Calculations with PBE in the unnamed plane-wave code were run on 10 crystals of space group P3m1, one at a time, to find one whose bulk modulus reached 33 GPa within 6 GPa. Values of mean nearest-neighbour distance from earlier calculations, one per candidate:

| candidate | mean nearest-neighbour distance (Å) |
|---|---|
| ZrSiC2 | 2.00 |
| Cd6TeSe4S | 2.67 |
| Mg3Te2Se | 2.70 |
| CaTiSeO2 | 2.16 |
| CaTiSO2 | 2.14 |
| CaTiTeO2 | 2.22 |
| Si2SnC5 | 1.75 |
| CdHg2Te2Se | 2.79 |
| Al3GaIn2P6 | 2.41 |
| VSiC2 | 1.91 |

Among crystals of space group P3m1, a larger mean nearest-neighbour distance had mostly gone with a lower bulk modulus in earlier results. The search was steered by this.

The search began with ZrSiC2. Result: 158 GPa. To bring the value down toward the target, a larger mean nearest-neighbour distance was tried: Mg3Te2Se, at 2.70 Å, which gave 37 GPa. The value fell within the tolerance, so the search ended with this crystal.